## Tuning the lattice parameter c of Al4CuRh (P4/mmm) by pressure

We look for the pressure that brings the lattice parameter c of Al4CuRh (P4/mmm) to 5.370 Å, within 0.004 Å, calculating each setting with PBEsol in VASP 6.6.1. We can only run the calculations at 0, 3, 6, 9 and 12 GPa.

At 0 GPa, the first result is 5.442 Å. Because pressure usually shortens the lattice parameters and the current value is too high, the next setting to try is 3 GPa. This yields 5.426 Å. Following a straight line through the two latest results, the target should lie near 13.5 GPa. The run at 12 GPa, the nearest setting, gives 5.371 Å. That is within the tolerance, and the search ends after three runs.

The table below lists all runs described above, in the order in which they were made.

| pressure (GPa) | c (Å) |
|---|---|
| 0 | 5.442 |
| 3 | 5.426 |
| 12 | 5.371 |